Which pressure gives Mg2Pb (antifluorite) the mean nearest-neighbour distance we want

Here's the question. At what pressure does the mean nearest-neighbour distance of Mg2Pb (antifluorite) reach 2.8668 Å, within 0.0040 Å? We answer it with r2SCAN+SOC calculations in VASP. Runs are possible at 0, 1.5, 3 and 4.5 GPa. That's the full list.

At 0 GPa, the result is 2.9510 Å. That's our starting point. Right now we are too high. Here is the physics: pressure usually brings the atoms closer together. That points to 1.5 GPa. The result is 2.9173 Å. We're closer, but not there yet. Keep going, to 3 GPa. That gives 2.8893 Å. A linear estimate from the last two runs says about 4.2 GPa. Closest available is 4.5 GPa. It gives 2.8646 Å. That is inside the tolerance. We end the search after four runs.